Searching crystals that contain lanthanum for a chosen mean nearest-neighbour distance

Among 11 crystals that contain lanthanum, we look for a mean nearest-neighbour distance of 2.10 Å, within 0.05 Å. Calculations with PBEsol in VASP 6.6.1 handle one candidate at a time.

Each candidate comes with a known mean atomic mass:

```
candidate   structure  mean atomic mass (u)
Ba2Na3LaO6     P4/mmm                 48.21
KLaBi            Imm2                129.00
CsLaMoO5       P4/nmm                 55.97
LaScCdO4         I4mm                 51.47
LaYGa2O6        Fm-3m                 46.33
LaPd2Sb2       P4/nmm                119.05
LaLuAl2O6       Fm-3m                 46.38
CsLaAsCl          R3m                 95.55
LaLuB6C6          R3m                 32.20
La2CdSnO6      P4/mmm                 60.49
LaAl2SbO6         R32                 41.06
```

In earlier results for crystals that contain lanthanum, those with a higher mean atomic mass mostly had a larger mean nearest-neighbour distance. This rule shapes which candidate comes next.

We start with LaLuB6C6. The calculation gives 1.66 Å.

The result is too low. The next pick is La2CdSnO6, with a higher mean atomic mass of 60.49 u. It returns 2.18 Å.

The last two results define a straight line. It reaches the target at a mean atomic mass of roughly 56.14 u. CsLaMoO5, at 55.97 u, is the nearest candidate left, and it gives 2.07 Å.

This crystal is the one the search was looking for.